At which share of K replaced by Li does the density of states near the Fermi level of K (bcc) come to 0.649 states/eV per atom, within 0.008 states/eV per atom? We answer this with PBEsol calculations in GPAW. We can run the calculation at 0, 25, 50 and 75 %, and at no other setting.

At 0 %, the first run yields 0.766 states/eV per atom. An extreme setting was tried first. The value there is too high. Only one direction is left open. Setting 25 % is run next. It yields 0.688 states/eV per atom.

The value moved toward the target but fell short of it. We go further, to 50 %. The result is 0.650 states/eV per atom. This is close enough. The search is complete after three runs.